Suppose we need a crystal with a transverse speed of sound of 4.1 km/s, within 0.1 km/s, from a set of 8 crystals of space group P2_1 that contain oxygen. Calculations with SevenNet-l3i5 in SevenNet are done for one candidate after another.

The following table gives the volume per atom of the candidates, as found in earlier calculations.

```
candidate,volume per atom (Å³)
SiGeP2O,18.303
ScNbO4,11.306
TiSiN2O,14.409
HfSi2SnO8,20.543
WMoO6,14.492
LuNbO4,11.993
NbAlO4,10.210
ZrHf3O8,11.834
```

Earlier results help here. Among crystals of space group P2_1 that contain oxygen, those whose volume per atom is larger mostly have a transverse speed of sound that is lower, and this guides the choice.

We begin with WMoO6, which gives 3.0 km/s.

This is too low, so we turn to a crystal with a smaller volume per atom: NbAlO4, with 10.210 Å³. It gives 4.2 km/s.

This is the crystal that was sought, so the search ends here.